The question is at what pressure the band gap of ZnO (zinc blende) equals 0.699 eV, give or take 0.004 eV. Each run is a PBEsol calculation in Quantum ESPRESSO. The available settings are 0, 3, 6, 9 and 12 GPa, and no others.

Run one is at 0 GPa and yields 0.617 eV. Too low on the first run, at the edge of the range. Only one direction is left to search. With 6 GPa, the result is 0.666 eV. The last two runs, joined by a straight line, point to about 10.0 GPa. So the next run is at 9 GPa, the nearest setting available, and it gives 0.688 eV. That was the right way, though not far enough. A run further on, at 12 GPa, gives 0.708 eV. No setting meets the target. 9 GPa and 12 GPa are neighbours, and 0.699 eV lies between their results, but neither is within the tolerance. The closest is 12 GPa, at 0.708 eV. A straight line between the two reaches 0.699 eV at about 10.7 GPa.